Which of 13 crystals of three elements has a minimum direct gap of 1.02 eV, to within 0.10 eV, is determined by calculating one candidate after another with PBE+U in SIESTA 5.4.2. Structural relaxation was carried out with PBE before the calculations reported here. Known values of the mean atomic mass are collected for every candidate in the table below.

| candidate | mean atomic mass (u) |
|---|---|
| MnGeO3 (R-3) | 35.1 |
| TiGeO3 (Amm2) | 33.7 |
| PbTiO3 (P4mm) | 60.6 |
| MnCO3 (R-3c) | 23.0 |
| ZrGeO4 (Pmn2_1) | 38.0 |
| ZrHf2O6 (Immm) | 60.5 |
| BaTiO3 (cubic perovskite) | 46.6 |
| ZrSiO4 (Fmmm) | 30.6 |
| Hf2GeO6 (Immm) | 58.4 |
| ZrMnO3 (R-3) | 38.8 |
| LaVO4 (I4_1/amd) | 42.3 |
| ZrTiO4 (Pmn2_1) | 33.8 |
| Zr3TiSe8 (Amm2) | 79.4 |

Among crystals of three elements, earlier results indicate that the minimum direct gap is mostly smaller where the mean atomic mass is higher. This trend was used in selecting candidates.

The calculation for ZrHf2O6, chosen as the first candidate, gives 3.49 eV. With the result above the target, Zr3TiSe8 is selected next for its higher mean atomic mass of 79.4 u. This yields 0.94 eV. This crystal is thus the one sought, and no further candidates were calculated. In total, two runs were made.